## Share of In replaced by Al and the mean nearest-neighbour distance of In2TeSe (single layer)

At which share of In replaced by Al does the mean nearest-neighbour distance of In2TeSe (single layer) reach 2.58 Å, within 0.01 Å? Calculations with PBEsol in CP2K answer this question. Calculations can only be run at 0, 16.7, 50, 83.3 and 100 %.

The search begins at 83.3 %, which gives 2.55 Å. The result falls short of the target. To find which way to move, a second run is made at 16.7 %, with 2.67 Å.

The results at 16.7 % and 83.3 % lie on either side of the target. The run at 50 % in between yields 2.58 Å. With this, the search is complete after three runs.

Listed in the following table are all runs, in the order they were made.

```
share replaced (%),mean nearest-neighbour distance (Å)
83.3,2.55
16.7,2.67
50,2.58
```